**The longitudinal speed of sound of crystals that contain cobalt: locating a target value**

Which of the 12 crystals that contain cobalt has a longitudinal speed of sound of 7.161 km/s? A result within 0.100 km/s is accepted, and the longitudinal speed of sound is obtained for each candidate separately from PBE calculations in VASP.

Earlier calculations provide the mean nearest-neighbour distance for every candidate, as given in the following table.

| candidate | mean nearest-neighbour distance (Å) |
|---|---|
| TiCo (CsCl type) | 2.58 |
| CoSi2 (I4/mmm) | 2.34 |
| CoAg3 (Cu3Au type) | 2.86 |
| CoRu2Sn (Heusler) | 2.68 |
| Li2TaCo3O8 (R-3m) | 1.93 |
| V4Co4Si3Sn (P-43m) | 2.36 |
| CoNiSiGe (Pmm2) | 2.37 |
| Zr4Co4BiSb3 (P-43m) | 2.64 |
| CoPt (P4/mmm) | 2.66 |
| Ga2Co (P4/mmm) | 2.50 |
| Co3IrSi4 (R3) | 2.34 |
| AlCoAgPt (P4mm) | 2.58 |

Earlier results for crystals that contain cobalt show that those with a larger mean nearest-neighbour distance mostly have a lower longitudinal speed of sound. This is used to guide the choice of the next candidate. The first candidate is AlCoAgPt, and its longitudinal speed of sound is found to be 3.936 km/s. Since the result falls short of the target, the next candidate should have a smaller mean nearest-neighbour distance. CoSi2 is chosen (2.34 Å), and 7.143 km/s is obtained. This crystal meets the target within the tolerance, and no further candidates are examined after two runs.